# Determination of the biaxial strain in the (11-20) plane that gives NaAg2IBr2 (P3m1) a specified minimum direct gap

Calculations with PBEsol in GPAW are used to find the biaxial strain in the (11-20) plane at which the minimum direct gap of NaAg2IBr2 (P3m1) comes to 1.230 eV, to within 0.007 eV. Calculations are available only at 0, +1, +2 and +3 %.

Initially, a run is made at +3 %. It returns 1.088 eV. A value that is too low at the very edge of the range leaves only one direction open. Accordingly, +1 % is tried next, with a result of 1.183 eV. A straight line through the two most recent results suggests the target near 0.0 %. The closest available setting is at 0 %, and there the value is 1.233 eV. This is within the tolerance of the target, and the search ends here.